Among 13 crystals of three elements, I searched for one whose formation energy is -0.2646 eV/atom to within 0.0500 eV/atom. Each candidate was calculated separately with r2SCAN in VASP.

Earlier calculations provide the mean nearest-neighbour distance for all candidates. I list them here.

| candidate | structure | mean nearest-neighbour distance (Å) |
|---|---|---|
| GaIn3Sb4 | P-43m | 2.75 |
| CaCu2O2 | I4_1/amd | 1.93 |
| Al5B2N7 | R3m | 1.74 |
| Cd2SeS | I-42d | 2.58 |
| Mg4As2S | P-6m2 | 2.49 |
| YOF | R-3m | 2.31 |
| InAu2Bi3 | P4/mmm | 3.17 |
| Al2GaSb3 | Cc | 2.66 |
| RhSbS | P2_13 | 2.48 |
| Al5BO | C2 | 1.97 |
| Al2CoNi | P4/mmm | 2.46 |
| ZnBeTe2 | P3m1 | 2.51 |
| Al5InN6 | P4/mmm | 1.99 |

For crystals of three elements, earlier results show that a larger mean nearest-neighbour distance mostly goes with a higher formation energy, and I choose the next candidate on that basis.

My first calculation was for Al5B2N7. It gave -1.3137 eV/atom.

Since the value falls short of the target, I took Al5InN6, whose mean nearest-neighbour distance is larger at 1.99 Å. The result was -1.1095 eV/atom.

By a linear estimate from the last two results, the target corresponds to a mean nearest-neighbour distance near 3.02 Å. The closest candidate left is InAu2Bi3, at 3.17 Å. It gave 0.1415 eV/atom.

The two latest results, joined by a straight line, point to a mean nearest-neighbour distance of roughly 2.79 Å. I chose GaIn3Sb4, whose mean nearest-neighbour distance of 2.75 Å is closest, and got -0.2278 eV/atom.

This is the crystal the search was meant to find, and no further candidates need checking.